### Screening crystals that contain zinc for a given band gap

This section searches 10 crystals that contain zinc for a band gap of 1.215 eV within 0.080 eV, calculating one candidate after another with PBE+D3(BJ) in CP2K. The atomic positions and cell shapes come from an earlier relaxation with PBE. The following table gives the known mean atomic mass of all candidates.

```
candidate,structure,mean atomic mass (u)
MgZn4S5,R3m,44.6
BaSrZn2N2F2,P2_1/m,52.7
Cu2ZnSnSe4,I-4,78.4
ZnS,P3m1,48.7
MgZn3O4,R-3m,35.6
MgZn3Se4,R-3m,67.0
Zn3P2,P4_2/nmc,51.6
ZnS,zinc blende,48.7
HgZnTe2,R3m,130.3
ZnCdO2,R3m,52.4
```

In earlier results for crystals that contain zinc, the band gap mostly falls as the mean atomic mass rises: a higher mean atomic mass goes with a smaller band gap. The candidates are chosen accordingly.

The first candidate is ZnS (P3m1), with a band gap of 1.981 eV. The value is above the target, which calls for a higher mean atomic mass. MgZn3Se4, at 67.0 u, gives 0.000 eV. A straight line through the last two results puts the target at a mean atomic mass of about 55.8 u. Of the crystals left, BaSrZn2N2F2 (P2_1/m) comes nearest, with 52.7 u, and gives 1.334 eV. For the target of 1.215 eV, the results so far and the search rule place the mean atomic mass of the wanted crystal between 52.7 u and 67.0 u. None of the untried candidates falls within these bounds. The nearest value found was 1.334 eV, for BaSrZn2N2F2 (P2_1/m).